We search among 8 crystals of space group Imm2 for one with a formation energy of -0.2192 eV/atom within 0.0300 eV/atom, computing one candidate at a time with PBEsol in VASP. The table below lists the volume per atom of each candidate from earlier calculations.

```
candidate  volume per atom (Å³)
YScAl2O6                    9.8
CuSi2P3                    17.7
Ta3VWC5                    10.4
Cd3TeSeS                   28.9
CoNiPtSi6                  13.7
Ta5MoC3N3                  11.5
Zn3Te2Se                   26.0
HfNbMoN3                   10.7
```

The choice follows a trend seen in earlier results for crystals of space group Imm2. Those with a larger volume per atom mostly also have a higher formation energy.

For HfNbMoN3, the first candidate, we obtain a formation energy of -1.2064 eV/atom. Since the result is too low, we go to a larger volume per atom: CuSi2P3, at 17.7 Å³, gives -0.2289 eV/atom. The result lies within the tolerance. We take this crystal as the answer and end the search.